Task for CdGeP2 (I-42d): tune the biaxial strain in the (110) plane until the density hits 4.421 g/cm³, within 0.007 g/cm³. All runs use r2SCAN in VASP. The only settings we can calculate are 0, +0.8, +1.6 and +2.4 %.

Starting point 0 %. Result: 4.564 g/cm³.

The current value is too high. Because stretching a crystal usually lowers its density, the search continues with +0.8 % and gets 4.515 g/cm³.

The linear estimate from the last two runs points to +2.33 %. We run at +2.4 %, the closest setting we have, and get 4.417 g/cm³.

This meets the target of 4.421 g/cm³, so no further runs are needed.